Target: a density of 9.096 g/cm³ ± 0.004 g/cm³ for In4Au (C2/m). Runs with PBEsol in VASP vary the strain along [010] under uniaxial stress until the target is met. Runs are possible only at -1.6, -0.8, 0, +0.8 and +1.6 %.

The first run, at 0 %, gives 9.045 g/cm³. With the value too low, the search turns to −0.8 %, because stretching a crystal usually lowers its density. The run gives 9.078 g/cm³. A linear estimate places the target at about −1.24 %. Since −1.6 % is the nearest available setting, the next run uses it and gives 9.094 g/cm³. The result is close enough to the target of 9.096 g/cm³. The search stops here.